## Finding the strain along [110] under uniaxial stress that gives BeSe (zinc blende) a target mean nearest-neighbour distance

The question is at which strain along [110] under uniaxial stress the mean nearest-neighbour distance of BeSe (zinc blende) reaches 2.2153 Å, within 0.0008 Å. I answered it with PBEsol calculations in VASP 6.6.1. You can't pick an arbitrary value here. Runs are possible only at -2, -1, 0, +1 and +2 %.

The first run, at +2 %, gives 2.2237 Å.

The value so far is too high. Since stretching a crystal usually moves its atoms apart, the next setting to try is 0 %, and that gives 2.2233 Å.

That step went the right way but not far enough, so the next run is further on, at -2 %. It gives 2.2074 Å.

A linear estimate from the last two runs says about -1.0 %. So the next run is at -1 %, the nearest available, giving 2.2153 Å.

The result is within the tolerance around the target, which ends the search after four runs.